Goal: among 15 crystals that contain nitrogen, find one with a shear modulus of 99 GPa (tolerance 4 GPa). Each candidate is calculated separately in MACE at the MACE-MPA-0 level.

Listed here: formation energy for every candidate, taken from earlier calculations.

```
candidate,formation energy (eV/atom)
Zr2CN (P4/mmm),-1.3753
ZrHf2Nb2N5 (R-3m),-1.4886
MnFe3N (P4/mmm),-0.1015
In5As4N (R3m),-0.0639
ZrTiCrN3 (P3m1),-1.2865
ZrHf2VN4 (P3m1),-1.5188
Ta2Cr2CN3 (C2/m),-0.5716
HfGeN2O (I4mm),-1.2361
AlGa2PN2 (P3m1),-0.5377
ZrHfTi4N6 (Cm),-1.7460
AlGa5N6 (R3),-0.6907
NbMo7N8 (P3m1),-0.4459
Y2ScAlN4 (R-3m),-1.5389
ScGaN2 (P4/mmm),-0.9233
Ga3B3AsN5 (Cm),-0.3167
```

Among crystals that contain nitrogen, a higher formation energy mostly goes with a lower shear modulus, according to earlier results. The choice follows this.

1. Beginning with ZrHfTi4N6 gives 130 GPa.
2. The result is above target. Next comes Zr2CN, whose formation energy is higher at −1.3753 eV/atom, and it gives 180 GPa.
3. The rule of thumb fails for Zr2CN: its result lies further off. The formation energy is only a rough guide. To bring the value down, Ga3B3AsN5 is chosen (formation energy −0.3167 eV/atom, higher). Result: 45 GPa.
4. By a straight-line estimate the target lies at a formation energy of about −0.7401 eV/atom. Next is AlGa5N6 (−0.6907 eV/atom), the closest left: 103 GPa.

This is the crystal that was looked for, so the search stops here.